I have 12 crystals of two elements to choose from and want one with a minimum direct gap of 6.4 eV, within 0.2 eV. The minimum direct gap is calculated with optB88-vdW in SIESTA 5.4.2, candidate by candidate. The mean atomic mass of each candidate is already known and is listed below.

| candidate | structure | mean atomic mass (u) |
|---|---|---|
| ZrS2 | CdI2 type | 51.78 |
| SbF5 | P6_3/mmc | 36.12 |
| CaF2 | Pnma | 26.02 |
| LiCl | rock salt | 21.20 |
| ZnSe | R3m | 72.18 |
| TiS3 | P2_1/m | 36.01 |
| AlSe | R3m | 52.98 |
| MoTe2 | P6_3/mmc | 117.05 |
| WS2 | P6_3/mmc | 82.65 |
| CdSe | P4_2/mnm | 95.69 |
| AlAs | zinc blende | 50.95 |
| La2O3 | P-3m1 | 65.16 |

Earlier results for crystals of two elements show that those with a higher mean atomic mass mostly have a smaller minimum direct gap. I use this to guide my choice.

For AlSe, the first crystal I calculate, the result is 1.9 eV. Too low, so the next candidate should have a lower mean atomic mass. I pick LiCl, with 21.20 u, which gives 6.4 eV. This crystal meets the requirement, so no further candidates need to be checked.